# Maximum zone-centre phonon frequency without LO shift as the selection criterion among crystals of space group I4/mmm

The aim was to find which of 8 crystals of space group I4/mmm had a maximum zone-centre phonon frequency without LO shift of 552 cm⁻¹, within 6 cm⁻¹. The maximum zone-centre phonon frequency without LO shift was calculated for one candidate at a time with MACE-MPA-0+D3(BJ) in MACE 0.3.16.

Each candidate's mean nearest-neighbour distance, as obtained in earlier calculations, is given in the following table.

```
candidate,mean nearest-neighbour distance (Å)
LiAgO,1.9756
Sr2PbO4,2.1944
LiCuO,1.8843
Ba4Sb2O,3.0006
BaO2,1.8815
Sr2SiO4,2.0397
LiAuO,1.9946
Ba3Pb2O7,2.3094
```

The search drew on earlier results for crystals of space group I4/mmm, in which a larger mean nearest-neighbour distance mostly coincided with a lower maximum zone-centre phonon frequency without LO shift.

Candidate 1, LiAuO, gave a maximum zone-centre phonon frequency without LO shift of 628 cm⁻¹. The result lay above the target. The next candidate, Sr2PbO4, had a larger mean nearest-neighbour distance (2.1944 Å) and gave 636 cm⁻¹. With Sr2PbO4 the result moved away from the target, contrary to the rule of thumb. More than the mean nearest-neighbour distance was involved, so the search went on. Since the value exceeded the target, Ba3Pb2O7 was chosen for its larger mean nearest-neighbour distance of 2.3094 Å. Its result was 550 cm⁻¹. It matched 552 cm⁻¹ within the tolerance, which identified it as the crystal looked for. The search took three runs.